### The share of Ir replaced by Co required for a set mean nearest-neighbour distance in Ir (fcc)

Exercise: at which share of Ir replaced by Co does the mean nearest-neighbour distance of Ir (fcc) reach 2.705 Å, within 0.010 Å? We answer this with PBEsol calculations in VASP 6.6.1. Consider only 0, 25, 50, 75 and 100 %, since runs at any other setting are not possible here.

The run at 75 % returns 2.509 Å. Too low. To learn which way to move, a second run follows at 25 %, giving 2.651 Å. Drawing a straight line through the last two results puts the target near 6 %. The closest setting available is 0 %. It gives 2.710 Å. The result is within the tolerance of the target value, so no further run is needed. The search took three runs.

For reference, every run is collected in the following table, in order of execution.

| share replaced (%) | mean nearest-neighbour distance (Å) |
|---|---|
| 75 | 2.509 |
| 25 | 2.651 |
| 0 | 2.710 |